Calculations with PBEsol in the unnamed code were used to find at which strain along [1-100] under uniaxial stress the volume per atom of Al2GaIn2P5 (R3m) came to 22.666 Å³, within 0.020 Å³. Runs were possible only at 0, +1.2, +2.4 and +3.6 %.

The first run, at 0 %, gave 22.275 Å³.
At this point the result was too low. It is known that stretching a crystal usually gives it more volume, so the search moved to +2.4 %. This gave 22.529 Å³.
The straight line through the two latest points met the target at about +3.7 %. At +3.6 %, the nearest available setting, the result was 22.659 Å³.
The result matched the target of 22.666 Å³ within the tolerance, and no further runs were made.

The table below gives the full list of runs described above, ordered as they were made.

| strain (%) | volume per atom (Å³) |
|---|---|
| 0 | 22.275 |
| 2.4 | 22.529 |
| 3.6 | 22.659 |